### Search for a target mean nearest-neighbour distance among crystals of space group Imm2

From a set of 13 crystals of space group Imm2, a crystal with a mean nearest-neighbour distance of 2.182 Å, within 0.030 Å, is to be found. For this, LAK calculations in VASP are carried out on one candidate after another.

For all candidates, the mean atomic mass is available beforehand, as listed below.

```
candidate  mean atomic mass (u)
YScGaN3                      41
Hf2NbCN2                     82
Al3WN2                       49
TaNbAsP                      95
AlGa6Sb7                     93
LaYAl2O6                     38
HfTiPb2O6                    74
Zr2SiGeO8                    34
Al3AsPN                      33
Ta3WN2                      126
Si2Ge                        43
Si2Ge3Sn                     65
Ti2SiGeO8                    27
```

Earlier results show a trend for crystals of space group Imm2: those with a higher mean atomic mass mostly have a larger mean nearest-neighbour distance. Candidates are chosen with this in mind.

The first calculation concerns AlGa6Sb7. Its mean nearest-neighbour distance comes out at 2.710 Å. The result lies above the target. Moving to a lower mean atomic mass, the next candidate is Al3AsPN (33 u), which gives 2.197 Å. This crystal is therefore the one sought, and the search ends here.